Screening crystals that contain hafnium for a target formation energy

Which of 15 crystals that contain hafnium reaches a formation energy of −0.47 eV/atom, within 0.10 eV/atom? Candidates are calculated one after another with MACE-MPA-0 in MACE 0.3.16. Earlier calculations provide the following mean nearest-neighbour distances for the candidates.

| candidate | structure | mean nearest-neighbour distance (Å) |
|---|---|---|
| Hf2CoP | P2_1/m | 2.4724 |
| HfTiSi4 | F222 | 2.6012 |
| HfSi4GeN8 | I-4 | 1.7762 |
| La2HfSe2N2 | P-6m2 | 2.5268 |
| HfGeSn2O8 | P2/m | 2.0141 |
| ZrHfSi4 | Pmma | 2.5720 |
| HfTaN | P4/nmm | 2.2637 |
| HfTiNb2Si8 | Imm2 | 2.5223 |
| Hf3TiO8 | Pmm2 | 1.9929 |
| Hf2Nb3C5 | R-3m | 2.2698 |
| SrHf3O6 | R32 | 2.1001 |
| Hf6CN5 | C2/m | 2.2536 |
| HfVN2 | Pmmn | 2.1512 |
| HfTa8AlC6 | P-6m2 | 2.2932 |
| ZrHfWC | P-6m2 | 2.4124 |

Among crystals that contain hafnium, a larger mean nearest-neighbour distance has mostly gone with a higher formation energy in earlier results. The search uses this to choose candidates.

The search starts with Hf3TiO8: formation energy is −3.51 eV/atom. To raise the value, HfTiSi4 (mean nearest-neighbour distance 2.6012 Å, so larger) is tried: −0.49 eV/atom. The result lies within the tolerance, so the search stops at this crystal.